I search for the pressure that brings the volume per atom of MgCd2S3 (P6_3mc) to 23.41 Å³ ± 0.10 Å³, calculating with r2SCAN in VASP 6.6.1. The settings I can compute are limited to 0, 1.5, 3, 4.5 and 6 GPa.

The first run, at 0 GPa, gives 24.50 Å³. Result so far: too high. It is known that pressure lowers the volume per atom, which points to 3 GPa. That run gives 23.42 Å³. That is within the tolerance, so the search ends here.